We have 11 crystals that contain zirconium and want the one whose formation energy is -3.146 eV/atom, give or take 0.100 eV/atom. Each candidate is calculated separately with PBE in Quantum ESPRESSO 7.5. The mean nearest-neighbour distance of every candidate is available from previous calculations, listed below.

```
candidate,structure,mean nearest-neighbour distance (Å)
BaSrZr2O6,Pmma,2.262
Zr6Ga2Co,P-62m,2.771
Zr2Pd12Si3Ge,P-6,2.612
Zr2HfTiN2,Amm2,2.187
Zr4C3N,R-3m,2.317
ZrHfTi2O8,C2/m,2.001
Zr3Hf3CN5,Cm,2.278
ZrAlN2,P-3m1,2.154
Zr2HfCN2,P3m1,2.292
Zr2NbN3,Cmcm,2.241
ZrGe2Sn,P-4m2,2.687
```

Earlier results for crystals that contain zirconium show that those with a larger mean nearest-neighbour distance mostly have a higher formation energy. That is a useful guide when choosing the next candidate. First up is Zr4C3N, with a formation energy of -1.158 eV/atom. We are above the target, so I chose ZrHfTi2O8, which has a smaller mean nearest-neighbour distance (2.001 Å). The calculation gives -3.205 eV/atom. So this crystal is the one, found after two runs.